This search looks for the strain along [11-20] under uniaxial stress at which the density of Ti3Te4Se2 (P3m1) equals 6.189 g/cm³, with a tolerance of 0.007 g/cm³. The calculations are done with PBE+D3(BJ) in VASP. Runs can be performed at 0, +1.5, +3 and +4.5 % and at no other settings.

Starting at 0 %, the calculation returns 6.329 g/cm³. The current result is too high, and stretching a crystal usually lowers its density. This points to +1.5 % as the next setting. The run there gives 6.282 g/cm³. By a linear estimate from the two most recent runs, the target lies at about +4.5 %. At +4.5 %, the nearest available setting, the result is 6.188 g/cm³. The search ends here, after three runs. The result is within the tolerance.